This entry follows a search through 10 crystals of space group P4/nmm that contain oxygen for a minimum direct gap of 2.948 eV, within 0.100 eV. Each candidate is calculated in turn with HSE06, using VASP. These calculations start from structures that were relaxed with r2SCAN beforehand.

We already have the mean atomic mass for all candidates, as shown here:

```
candidate  mean atomic mass (u)
LaCuTeO                    86.5
WO3                        58.0
CuBiSeO                    91.9
KLaTiO4                    41.4
ZrSO                       46.4
LaBiTe2O                  123.8
LaCuSeO                    74.4
KLaGeO4                    44.9
LaCuSO                     62.6
KLaHfO4                    60.1
```

In earlier results for crystals of space group P4/nmm that contain oxygen, the ones with a higher mean atomic mass have mostly had a smaller minimum direct gap. We use this to pick the next candidate.

Starting with KLaHfO4, we get 5.124 eV.

The result is above the target, so the next candidate should have a higher mean atomic mass. CuBiSeO, with 91.9 u, comes out at 1.199 eV.

A straight line through the last two results puts the target at a mean atomic mass of about 77.7 u. Of the crystals left, LaCuSeO comes nearest (74.4 u) and gives 2.769 eV.

Drawing a straight line through the last two points, the target should sit near a mean atomic mass of 72.4 u. LaCuSO is nearest among those left, with 62.6 u, and comes out at 2.932 eV.

That matches the target of 2.948 eV, so the search ends here.